The task is to find the pressure at which the mean nearest-neighbour distance of Se (P3_221) reaches 2.4495 Å, to within 0.0006 Å. Calculations with PBE+D3(BJ) in the unnamed code are used to answer it. For this study, calculations are possible at 0, 0.5, 1 and 1.5 GPa and at no other setting.

A first calculation at 0 GPa yields 2.4413 Å. Because the first setting was at the edge of the range and its value was too low, the remaining settings all lie in one direction. 1 GPa follows and returns 2.4495 Å. That is close enough to the target, and the search stops at this point.